Which of the crystals of space group R-3m has the wanted density

We look for a crystal among 10 crystals of space group R-3m with a density of 5.1 g/cm³, to within 0.2 g/cm³. Each candidate is calculated separately, using PBE+D3(BJ) in the unnamed code. For every candidate, the mean atomic mass is known beforehand and given below.

```
candidate   mean atomic mass (u)
Li                           6.9
Sn2SeO                      83.1
MnO2                        29.0
SnBi2Te4                   149.6
InSe                        96.9
GeSb2Te4                   118.1
Cs2Mo2PbO8                  61.0
BiSb2                      150.8
Hg                         200.6
B                           10.8
```

In earlier results for crystals of space group R-3m, the density has mostly been higher where the mean atomic mass is higher, so the mean atomic mass serves as a guide for picking candidates.

Our first calculation, for SnBi2Te4, gives a density of 7.5 g/cm³.

That is too high, so the next candidate has a lower mean atomic mass: InSe, with 96.9 u. It gives 5.5 g/cm³.

A linear estimate based on the last two results points to a mean atomic mass of about 86.4 u. The nearest candidate still available is Sn2SeO, with 83.1 u. It gives 6.6 g/cm³.

The result for Sn2SeO does not follow the rule of thumb and moves away from the target. We keep in mind that the mean atomic mass is not the only factor and go on. Since the value is too high, we pick Cs2Mo2PbO8, whose mean atomic mass is lower at 61.0 u. The calculation gives 5.2 g/cm³.

Since this matches 5.1 g/cm³ within the tolerance, the search ends with this crystal.